Here are 12 crystals that contain sodium. We want one whose band gap comes to 0.47 eV, within 0.10 eV. Candidates are calculated one after another with r2SCAN in GPAW 26.7.0.

Before any calculation, the mean atomic mass of every candidate is at hand:

```
candidate	mean atomic mass (u)
Na3AgGe2S6 (P1)	43
NaBiO2 (I4_1/amd)	66
Cs2NaAgF6 (Fm-3m)	51
Na2S (antifluorite)	26
Na5Sr2Bi3 (I4/mmm)	92
NaGeI3 (R3m)	95
Na3BrCl2 (I4/mmm)	37
NaInO2 (P6_3/mmc)	42
Na2PC2N (Pmm2)	19
NaGa4 (I4/mmm)	60
NaAu2 (cubic Laves)	139
Na4SeS (P4/mmm)	34
```

The choice of candidates draws on a trend seen in crystals that contain sodium. There, a higher mean atomic mass mostly goes with a smaller band gap. Starting with NaBiO2, we get 1.15 eV. That is too high, so the next candidate should have a higher mean atomic mass. The choice is Na5Sr2Bi3, whose mean atomic mass is 92 u. It gives 0.43 eV. The result falls within the tolerance. This is the crystal the search set out to find.